Which of these 15 crystals that contain gallium has a shear modulus of 46.2 GPa, within 3.0 GPa? To find out, we calculate the shear modulus candidate by candidate, with MACE-MPA-0 in MACE 0.3.16. For reference, we list the volume per atom of each candidate. These values come from earlier calculations.

| candidate | volume per atom (Å³) |
|---|---|
| Al3GaIn3P7 (R3m) | 23.2 |
| AlGa2In2As5 (Cm) | 25.9 |
| SrGa3 (Cu3Au type) | 23.5 |
| Ga3AlAs4 (P-43m) | 23.6 |
| GaInS3 (R3c) | 20.8 |
| Al4GaBiAs4 (R3m) | 24.8 |
| Al2Ga2Sb3As (P-4m2) | 28.3 |
| GaInBP3 (Cm) | 19.1 |
| Sc2AlGa3N6 (Pm) | 10.2 |
| MgGa6Ir6 (P6/mmm) | 16.1 |
| AlGaInP3 (P3m1) | 22.7 |
| GaAl3As4 (P3m1) | 23.6 |
| MnGa2Mo (P2_1/m) | 14.5 |
| Sc2AlGaSe6 (R3) | 23.6 |
| AlGaB2O6 (R-3) | 8.6 |

Earlier results for crystals that contain gallium show that those with a larger volume per atom mostly have a lower shear modulus. We use this to guide the choice of candidates.

We begin with GaInS3, which gives 10.8 GPa. Since the value is too low, the next candidate should have a smaller volume per atom. We take MgGa6Ir6, with 16.1 Å³, which gives 30.2 GPa. The last two results give a linear estimate. The target should lie at a volume per atom of about 12.2 Å³. Among those left, Sc2AlGa3N6 is closest at 10.2 Å³. It yields 99.6 GPa. A linear estimate gives a volume per atom of about 14.7 Å³. Among the remaining candidates, MnGa2Mo comes closest at 14.5 Å³. It gives 45.6 GPa. That matches the target of 46.2 GPa, so this is the crystal we wanted, and the search is complete after four runs.